Targeting a specified volume per atom in Si4PbC7 (P-6) through control of strain along [1-100] under uniaxial stress

At what strain along [1-100] under uniaxial stress does Si4PbC7 (P-6) attain a volume per atom of 13.372 Å³, to within 0.010 Å³? Calculations with PBE+D3(BJ) in GPAW are used to answer this. Calculations are available only at the following settings: -1.5, -0.75, 0, +0.75 and +1.5 %.

The initial setting is 0 %. This gives 13.484 Å³. The result up to this point is too high. Given that stretching a crystal usually gives it more volume, the setting -1.5 % is examined next. It gives 13.366 Å³. This value satisfies the tolerance, and the search therefore ends. Interpolated between the runs, the setting that gives exactly 13.372 Å³ lies near -1.424 %.